## Screening crystals of three elements for a target effective hole mass

The question is which of 16 crystals of three elements has an effective hole mass of 1.025 mₑ, within 0.060 mₑ. The effective hole mass is calculated one candidate at a time with WC in GPAW. Earlier calculations provide one band gap per candidate. The table lists these values.

| candidate | band gap (eV) |
|---|---|
| Cd2HgF6 (P-3m1) | 1.9 |
| MgCd2Te3 (P3m1) | 1.0 |
| Ba3SnO4 (Amm2) | 1.5 |
| Zn2TeSe (Pmc2_1) | 1.0 |
| Ca2MgS3 (P-3m1) | 2.4 |
| ScAlO3 (R3c) | 4.7 |
| Al3AsP2 (I-4m2) | 1.4 |
| LuGaO3 (R-3c) | 3.5 |
| MgCd2S3 (P3m1) | 1.5 |
| SrAg2S2 (P-3m1) | 0.7 |
| Si5SnC6 (P31m) | 2.3 |
| ScBN2 (P3m1) | 2.0 |
| ZrSiC2 (R3m) | 1.0 |
| MgCd2Se3 (P3m1) | 0.9 |
| ZrSiO4 (Cmmm) | 1.5 |
| HfInAu (half-Heusler) | 0.4 |

Within crystals of three elements, the band gaps and effective hole masses from earlier results mostly rise together. A larger band gap thus points to a larger effective hole mass. This guides which candidate is tried next. Candidate one is MgCd2Te3. Its calculated effective hole mass is 0.215 mₑ. The target is higher than this result. A candidate with a larger band gap is therefore chosen. Ca2MgS3, at 2.4 eV, gives 0.508 mₑ. The value is below the target. The next candidate needs a larger band gap. LuGaO3 has 3.5 eV and gives 0.939 mₑ. The result falls short of the target. So we choose ScAlO3, whose band gap is larger at 4.7 eV. Its result is 1.071 mₑ. This is the crystal that was looked for. No further candidates need to be checked.